This entry finds the strain along [0001] under uniaxial stress at which the mean nearest-neighbour distance of WMo3N4 (P-6m2) reaches 2.1305 Å, within 0.0010 Å. Calculations with LDA in SIESTA 5.4.2 supply each value. Runs are possible at -4.5, -3, -1.5 and 0 % only.

Starting at 0 %, the calculation gives 2.1341 Å. The current value is too high. It is known that stretching a crystal usually moves its atoms apart. This points the search to -1.5 %, and the run there gives 2.1273 Å. The search ends without a match. The results for -1.5 % and 0 %, two adjacent settings, enclose 2.1305 Å but both miss the tolerance. Of the two, -1.5 % comes closest with 2.1273 Å. Interpolating linearly between them gives an estimate of about -0.8 %.